The task is to find, among 14 crystals that contain aluminium, one whose band gap is 0.819 eV within 0.100 eV. The band gap comes from PBEsol calculations in GPAW, run for one candidate at a time. Before these calculations, the structures had been relaxed with PBE. Every candidate has a known mean atomic mass, shown in the following table.

```
candidate    structure  mean atomic mass (u)
ScAl2Ga2N5          P1                    31
Sc3Al2BN6         P3m1                    24
AlGa5P6           C222                    47
AlGaBSb3          P3m1                    79
Al3Rh2Ir         P-3m1                    80
NbAlRu2         P4/mmm                    81
CaAlF5            C2/c                    23
Ba2TaAlO6       P4/mmm                    58
Al2CuAg          P-6m2                    56
Al3Ga4InO12      P-3m1                    33
Al2GaInAsP3         Cm                    51
AlCo2Si2         P-3m1                    40
Al2Ga3BN6         P3m1                    30
Ti2AlGa         P4/mmm                    48
```

In earlier results for crystals that contain aluminium, the mean atomic mass and the band gap mostly move in opposite directions. A higher mean atomic mass therefore points to a smaller band gap, and that guides the choice.

For Al3Rh2Ir, the first candidate, the result is 0.000 eV.

Since the value falls short, a candidate with a lower mean atomic mass comes next. That is AlGaBSb3 (79 u), which gives 0.000 eV.

The last result lies below the target. Going to a lower mean atomic mass, the choice is Ba2TaAlO6 with 58 u, giving 0.875 eV.

The value is acceptably close to 0.819 eV, which makes this crystal the answer.